The task: find which of 11 crystals that contain indium reaches a band gap of 0.49 eV, within 0.02 eV, calculating one candidate at a time with LDA in CP2K 2026.2. The volume per atom of the candidates, taken from earlier calculations, is listed below.

\begin{tabular}{lr}
\hline
candidate & volume per atom (Å³) \\
\hline
Ga6In2TeSe7 (P3m1) & 25.524 \\
In4Bi3Sb (P-43m) & 35.848 \\
Sc6GaInN8 (C2/m) & 10.914 \\
In3Te4 (R-3m) & 29.562 \\
GaInAsP (Pm) & 23.484 \\
Al2GaInSb2As2 (Pm) & 26.400 \\
YInN2 (P4/mmm) & 13.268 \\
AlIn3Sb3N (R3m) & 26.427 \\
GaIn3Se2S2 (P3m1) & 25.584 \\
AlInAsP (Pmn2\_1) & 23.437 \\
In4Sb3As (P-43m) & 32.163 \\
\hline
\end{tabular}

For crystals that contain indium, earlier results link a larger volume per atom to lower values of band gap in most cases, which guides the choice of candidate.

First comes GaInAsP, which gives 0.22 eV. That is too low, so a crystal with a smaller volume per atom comes next: Sc6GaInN8, with 10.914 Å³. It gives 0.49 eV. That meets the target of 0.49 eV, and the search stops after two runs.